# Controlling the volume per atom of SiGeP2 (Cm) with the biaxial strain in the (010) plane: a worked exercise

The task is to find the biaxial strain in the (010) plane that brings the volume per atom of SiGeP2 (Cm) to 17.45 Å³, within 0.07 Å³. Each run is a calculation with PET-OMat-S in UPET 0.3.1. Only the settings 0, +1.5, +3 and +4.5 % are available for the calculations.

Start with a run at 0 %. This gives 17.07 Å³. We have a value that is too low. It is known that stretching a crystal usually gives it more volume. That points the search toward +1.5 %. With +1.5 % we obtain 17.48 Å³. This is within the tolerance. The search ends here.